For MnFeNi2P2 (Pmn2_1), the aim is to locate the biaxial strain in the (001) plane at which the density equals 7.020 g/cm³ within 0.010 g/cm³. The runs below were done with PET-OMat-S in UPET 0.3.1. Calculations for this entry are available only at -1, 0, +1 and +2 %.

The first run, at 0 %, gives 7.199 g/cm³. The value so far is too high, and since stretching a crystal usually lowers its density, the next setting to try is +1 %, which gives 7.115 g/cm³. A linear estimate from the last two results puts the target near +2.1 %, so the next run is at +2 %, the closest setting available, and gives 7.025 g/cm³. This meets the target of 7.020 g/cm³ within the tolerance, and the search is complete.